Search among crystals that contain tin for a target effective electron mass

Among 15 crystals that contain tin, we look for one with an effective electron mass of 0.281 mₑ within 0.020 mₑ. The effective electron mass is calculated for one candidate at a time with PBEsol in VASP.

Previous calculations give the band gap of all candidates. They are shown in the following table.

| candidate | band gap (eV) |
|---|---|
| Zr2SnPb3O9 (P4mm) | 2.3 |
| Ca2SiGeSn2O10 (C2) | 3.0 |
| Mg2ZrSnO6 (Fm-3m) | 0.9 |
| HfSnSO2 (P4/mmm) | 0.6 |
| Ge2SnTe2Se (P3m1) | 0.3 |
| Zn2CdSnO4 (Imm2) | 0.7 |
| ZrSn2N4 (Pm) | 0.7 |
| Cs2SnPbI5Br (Pmmm) | 0.6 |
| Zr2HfSnO8 (P-4m2) | 2.5 |
| ZrGe2SnO6 (P4/mmm) | 1.4 |
| Sn2Bi2O7 (Fd-3m) | 2.6 |
| SiSn6O8 (F-43m) | 1.3 |
| BeAg2SnS4 (I-4) | 0.9 |
| Mg5SnO6 (Cm) | 1.8 |
| Si5SnN8 (I-4) | 3.2 |

For crystals that contain tin, earlier results link the band gap to the effective electron mass. Those with a larger band gap mostly have a larger effective electron mass. The search makes use of this trend.

The first calculation, for Mg5SnO6, gives 0.586 mₑ. The result is above the target. A smaller band gap is chosen next: Ge2SnTe2Se, with 0.3 eV, which gives 0.183 mₑ. This result is too low, so the next candidate should have a larger band gap. It is Mg2ZrSnO6, with a band gap of 0.9 eV, and gives 0.267 mₑ. This crystal meets the target within the tolerance. The search is complete.